Goal: among 13 films that contain aluminium, find one with a band gap of 2.408 eV (tolerance 0.100 eV). Each candidate is calculated separately in VASP 6.6.1 at the PBEsol level.

Known mean nearest-neighbour distance values for the candidates, from earlier calculations:

| candidate | crystal structure | film | mean nearest-neighbour distance (Å) |
|---|---|---|---|
| Al2GaB3N6(10-10) | P31m | 12.8 Å | 1.608 |
| Al5SbAs2P2(010) | Imm2 | 4.0 Å | 2.379 |
| GaAlN2(11-20) | – | 8 Å, Al at the surface | 1.861 |
| InAlSb2(11-20) | R3m | 4.5 Å | 2.674 |
| VAl3(100) | I4/mmm | 5.6 Å | 2.641 |
| Al2Ga3As2P3(100) | Imm2 | 3.9 Å | 2.317 |
| Al4GaP5(11-20) | R3m | 7.7 Å | 2.334 |
| V2AlC(11-20) | P6_3/mmc | 4.3 Å | 2.106 |
| AlNiRu(001) | Cmcm | 5.7 Å | 2.498 |
| AlGaAu(110) | half-Heusler | 4.3 Å | 2.602 |
| Al5Ni(100) | C2/m | 13.3 Å | 2.572 |
| ScAl2GaO6(10-10) | P-3m1 | 8.2 Å | 1.861 |
| MgAlInO4(11-20) | R3m | 8.2 Å | 1.914 |

Choice of candidate uses a trend from earlier results: among films that contain aluminium, those with a larger mean nearest-neighbour distance mostly have a smaller band gap. Beginning with InAlSb2(11-20) gives 1.216 eV. The result is below target. Next comes Al4GaP5(11-20), whose mean nearest-neighbour distance is smaller at 2.334 Å, and it gives 1.247 eV. To bring the value up, MgAlInO4(11-20) is chosen (mean nearest-neighbour distance 1.914 Å, smaller). Result: 1.896 eV. The result lies below the target. The next candidate therefore has a smaller mean nearest-neighbour distance: Al2GaB3N6(10-10), at 1.608 Å, which gives 2.430 eV. Close enough to 2.408 eV, so this crystal is the answer. Stopped after four runs.